**Screening magnesium-doped crystals for a wanted value of change in volume per atom**

The task is to pick from 11 magnesium-doped crystals one whose change in volume per atom is -1.39 %, to within 0.10 %. I run HSE06 calculations in the unnamed code for one candidate after another. Here is the distance to the site's neighbours of each candidate as known from earlier calculations.

| candidate | crystal structure | defect | mean distance to neighbours (Å) |
|---|---|---|---|
| Sc2C | CdI2 type | Mg-doped, cell of 27 atoms | 2.3392 |
| InRh | CsCl type | Mg-doped, cell of 32 atoms | 2.7754 |
| InPd3 | I4/mmm | Mg-doped, cell of 32 atoms | 2.8158 |
| MnB2 | P6/mmm | Mg-doped, cell of 24 atoms | 2.3659 |
| CaNbPd6 | P4/mmm | Mg-doped, cell of 32 atoms | 2.8450 |
| BaSi2 | Pnma | Mg-doped, cell of 24 atoms | 2.6824 |
| Si3N4 | P31c | Mg-doped, cell of 28 atoms | 1.9682 |
| CuAgHgSnTe4 | I-4 | Mg-doped, cell of 40 atoms | 2.7847 |
| WSi2 | I4/mmm | Mg-doped, cell of 48 atoms | 2.6615 |
| LaBi2IO4 | P4/mmm | Mg-doped, cell of 32 atoms | 2.0729 |
| TiSi2 | Fddd | Mg-doped, cell of 36 atoms | 2.7532 |

I choose using a trend from earlier results for magnesium-doped crystals: where the distance to the site's neighbours is larger, the change in volume per atom is mostly smaller.

1. First I calculate Mg-doped MnB2: 2.05 %.
2. Too high. I move to a larger distance to the site's neighbours and choose Mg-doped CaNbPd6 (2.8450 Å), which gives -1.41 %.

This crystal meets the requirement, and the search ends.